The question is which pressure brings the lattice parameter a of HfO2 (fluorite) to 5.0333 Å, within 0.0030 Å. Each run uses PBE in Quantum ESPRESSO. The search is limited to runs at 0, 3, 6 and 9 GPa.

Run one: 0 GPa, with 5.0923 Å. The current value is too high. As pressure usually shortens the lattice parameters, the search steps to 3 GPa and obtains 5.0723 Å. On a straight line through the last two points, the target lies at about 8.9 GPa. A run at the nearest setting, 9 GPa, gives 5.0351 Å. That meets the target of 5.0333 Å within tolerance. The search stops here, after three runs.